## Target in-plane stress of GaInO3 (Cm): search over the biaxial strain in the (100) plane

At which biaxial strain in the (100) plane does GaInO3 (Cm) reach an in-plane stress of 2.325 GPa, within 0.400 GPa? This is answered with MACE-MPA-0 calculations in MACE. Only the settings -3, -1.5, +1.5 and +3 % are available for calculation.

A first calculation at -3 % gives -4.504 GPa. The search has so far given a value that is too low. We used the fact that more stretching needs more tensile stress to choose the next setting. That setting is -1.5 %. The result is -2.255 GPa. Drawing a straight line through the last two runs gives about +1.6 %. At +1.5 %, the nearest available setting, the result is 2.455 GPa. This result matches the target of 2.325 GPa within the tolerance. The search ends here, after three runs.